Biaxial strain in the (0001) plane and the mean nearest-neighbour distance of Ti5Ga4 (P6_3/mcm)

The biaxial strain in the (0001) plane is varied until the calculated mean nearest-neighbour distance of Ti5Ga4 (P6_3/mcm) comes within 0.01 Å of 2.60 Å. All runs use PET-MAD-S 1.6 in UPET. Results may be obtained at -2.4, -1.6, -0.8 and 0 %, but not at intermediate or other settings.

The search begins at 0 %, where the result is 2.64 Å. At this stage the result was too high. It is known that stretching a crystal usually moves its atoms apart. Accordingly, the search moved to -0.8 %, where the calculated value was 2.63 Å. Since the last step moved toward the target without reaching it, the setting is taken further, to -1.6 %, giving 2.62 Å. The change was in the right direction but insufficient. Continuing to -2.4 % gives 2.60 Å. This result lies within the tolerance, and the search ended.